The search looks for the biaxial strain in the (0001) plane that brings the volume per atom of BaSrTi2O6 (R3m) to 12.422 Å³ within 0.020 Å³, using PET-OMAD-S calculations in UPET. Only the settings -0.75, 0, +0.75 and +1.5 % are available for runs.

At 0 %, the first calculation gives 12.289 Å³. The value is too low, and stretching a crystal usually gives it more volume. The next setting is therefore +1.5 %, with a result of 12.587 Å³. From a straight line through the last two results, the target lies near +0.67 %. At +0.75 %, the closest available setting, the result is 12.434 Å³. This is within the tolerance, so the search ends.